Which of 16 crystals that contain tin has a mean nearest-neighbour distance of 2.20 Å within 0.02 Å? To answer this, the mean nearest-neighbour distance was calculated candidate by candidate using MACE-MPA-0 in MACE. Known values of the mean atomic mass for the candidates are as follows.

```
candidate            mean atomic mass (u)
GeSnO4 (P-4m2)                      42.56
Sn2PbO4 (P4_2/mbc)                  72.66
ZnSnO2 (R-3m)                       54.02
Sn3N4 (I-43d)                       58.88
Cu2AuPdSn2 (P4/nmm)                111.32
Zr3Sn3N8 (R3)                       52.99
ZrSi2SnO8 (Pmmm)                    32.84
Si2GeSn (P3m1)                      61.88
ZnAu2SnO4 (P-3m1)                   80.25
Nd2HgSnO6 (P4/mmm)                  70.38
Sr2RuSnO6 (I4/m)                    49.10
Ge3Sn7C2 (P3m1)                     89.41
Hf2SiSnO8 (Imm2)                    52.65
Zr2SnPbO6 (Pmm2)                    60.44
HgSnN2 (R3m)                        86.83
CdSnO3 (R3m)                        55.82
```

Within crystals that contain tin, earlier results link a higher mean atomic mass to a larger mean nearest-neighbour distance in most cases. The candidates were chosen on this basis. First, CdSnO3 was calculated. The result is 2.17 Å. Since the value falls short of the target, Sn3N4 was taken next because of its higher mean atomic mass of 58.88 u. The result is 2.07 Å. Sn3N4 moved the result away from the target. The mean atomic mass thus does not fully govern the outcome, and the search was continued. To raise the result, a candidate with a higher mean atomic mass was selected: Nd2HgSnO6, with 70.38 u. It gives 2.21 Å. This crystal meets the criterion, and the search stops here.